I wanted to know at which strain along [110] under uniaxial stress the maximum zone-centre phonon frequency without LO shift of WO3 (P-42_1m) would come to 1029.47 cm⁻¹, within 0.40 cm⁻¹. This was worked out with PBEsol calculations in the unnamed plane-wave code. The only settings at which runs could be carried out were 0, +0.5, +1 and +1.5 %.

The search began at 0 %, with a result of 1037.71 cm⁻¹.

Since the first run had been at the end of the available settings and its value was too high, the remaining candidates all lay on one side. Running +0.5 % next gave 1034.31 cm⁻¹.

A linear estimate from the last two runs put the target at about +1.21 %. The closest setting available was +1 %, and the run there gave 1031.79 cm⁻¹.

The last two runs, joined by a straight line, pointed to about +1.46 %. Since the nearest available setting was +1.5 %, the run was made there. It gave 1029.53 cm⁻¹.

As this was close enough to 1029.47 cm⁻¹, the search was finished.